Finding the biaxial strain in the (0001) plane that gives CdPbTe2 (R-3m) its target in-plane stress

The question for CdPbTe2 (R-3m) is at which biaxial strain in the (0001) plane its in-plane stress reaches -0.48 GPa, within 0.10 GPa. We answer it with PBEsol calculations in VASP. Keep in mind that the calculations can only be done at -1.5, -0.75, +0.75 and +1.5 %.

First up is -1.5 %, giving -1.02 GPa. So far the result is too low. We know that more stretching needs more tensile stress, so that points to -0.75 % as the next setting. It gives -0.51 GPa. Good enough: it is inside the tolerance band around -0.48 GPa, so no further runs are needed.